Using MACE 0.3.16 and MACE-MPA-0, we sought the strain along [0001] under uniaxial stress at which the transverse strain of Mn2CdTe3 (P-6m2) comes to 0.58 %, with a tolerance of 0.06 %. Runs are available only at -2, -1, +1 and +2 %.

The run at +2 % comes first and gives -0.57 %. +1 % is run next, because the value is too low and a crystal that is stretched in one direction usually shrinks across it. It gives -0.28 %. A straight line through the last two runs reaches the target near -2.0 %. The nearest available setting, -2 %, gives 0.57 %. That matches 0.58 % within tolerance, so the search stops here, after three runs.